Of 10 crystals of space group Pmm2, one was sought with a maximum zone-centre phonon frequency without LO shift of 345.60 cm⁻¹, within 10.00 cm⁻¹. The maximum zone-centre phonon frequency without LO shift was calculated candidate by candidate, using GFN1-xTB in tblite. Earlier calculations had given the mean nearest-neighbour distance for every candidate. These values are listed below.

```json
[
  {"candidate": "Al8AsP7", "mean nearest-neighbour distance (Å)": 2.40},
  {"candidate": "Si2GeSn", "mean nearest-neighbour distance (Å)": 2.46},
  {"candidate": "B4SbAsP2", "mean nearest-neighbour distance (Å)": 2.03},
  {"candidate": "NbMo3Se8", "mean nearest-neighbour distance (Å)": 2.56},
  {"candidate": "In3AsP2", "mean nearest-neighbour distance (Å)": 2.59},
  {"candidate": "Ga5SbAs6", "mean nearest-neighbour distance (Å)": 2.50},
  {"candidate": "GaIn5BiP5", "mean nearest-neighbour distance (Å)": 2.59},
  {"candidate": "TiMo3Se8", "mean nearest-neighbour distance (Å)": 2.57},
  {"candidate": "ZrTaW2S8", "mean nearest-neighbour distance (Å)": 2.43},
  {"candidate": "HfTi3C2N2", "mean nearest-neighbour distance (Å)": 2.10}
]
```

The next candidate was chosen using earlier results for crystals of space group Pmm2, in which a larger mean nearest-neighbour distance mostly came with a lower maximum zone-centre phonon frequency without LO shift.

A first calculation on Si2GeSn gave a maximum zone-centre phonon frequency without LO shift of 457.55 cm⁻¹. Result too high. Moved to a larger mean nearest-neighbour distance with In3AsP2 (2.59 Å): 344.83 cm⁻¹. That matched the target of 345.60 cm⁻¹ within the tolerance, and the search among crystals stopped here.